Determination of the share of La replaced by Y at which LaLuO3 (Pnma) attains a specified density

The task is to find the share of La replaced by Y at which LaLuO3 (Pnma) has a density of 7.931 g/cm³, to within 0.030 g/cm³. The answer is sought through MACE-MPA-0 calculations in MACE. Only the settings 0, 25, 50, 75 and 100 % may be used for the runs.

The search begins at 0 %, which gives 8.217 g/cm³.
At the extreme setting used first, the value was too high. This leaves only the settings on one side to be tried. The run at 50 % gives 7.923 g/cm³.
That result lies within the tolerance, and the search is complete.